# Selecting from films with (001) faces by ionisation energy

Using PBEsol in SIESTA 5.4.2, we calculate the ionisation energy of 11 films with (001) faces one at a time until one reaches 4.4 eV, within 0.1 eV.

Each candidate has already had its band gap calculated, and these earlier results are summarised below.

```
candidate        crystal structure    film  band gap (eV)
ZnO(001)                 rock salt  10.7 Å          1.019
SiO2(001)                 P4_12_12   8.8 Å          3.739
AgP2(001)                   P2_1/c  14.2 Å          0.214
Al2Ga2SiO8(001)               C2/m  22.4 Å          1.697
ZrO2(001)                   P2_1/c  10.4 Å          3.485
GeTe(001)                rock salt   8.5 Å          0.411
Ba2TiO4(001)                I4/mmm   6.7 Å          1.798
TiO2(001)                     C2/m   6.3 Å          2.526
AgCl(001)                rock salt  21.8 Å          1.025
LaNbO4(001)                 I4_1/a  11.7 Å          3.701
Ta2O5(001)                    C2/m  13.8 Å          1.950
```

Earlier results for films with (001) faces show that those with a larger band gap mostly have a higher ionisation energy, and we use this to guide the choice of the next candidate. The first candidate is ZnO(001), whose ionisation energy comes out at 5.1 eV. Since the result is above the target, we turn to a crystal with a smaller band gap, namely GeTe(001) (0.411 eV). It gives 4.4 eV. This is the crystal we were looking for, so the search ends here after two runs.